Target transverse speed of sound: 4.16 km/s, within 0.07 km/s. Candidates: 11 crystals of two elements. Calculated one by one, PBEsol, the unnamed code.

Known mean atomic mass for each candidate:

```
candidate	structure	mean atomic mass (u)
TiPd7	Fm-3m	99.1
Ge3N4	I-43d	39.1
TiB	I4_1/amd	29.3
CoCu	Amm2	61.2
TaW3	Cmmm	183.1
La2Sb	I4/mmm	133.2
W2C	P-31m	126.6
ReGe2	C2/m	110.5
Ga4C3	R-3m	45.0
CuO	rock salt	39.8
NiRh2	Immm	88.2
```

We pick using a trend seen before in crystals of two elements. Those with a higher mean atomic mass mostly have a lower transverse speed of sound. The trend is not assumed beyond crystals of two elements.

Began with La2Sb, which gives 2.10 km/s.

Under target, so lower mean atomic mass next. Candidate Ga4C3, mean atomic mass 45.0 u. Result: 4.10 km/s.

This crystal is the one we wanted. Search done after two runs.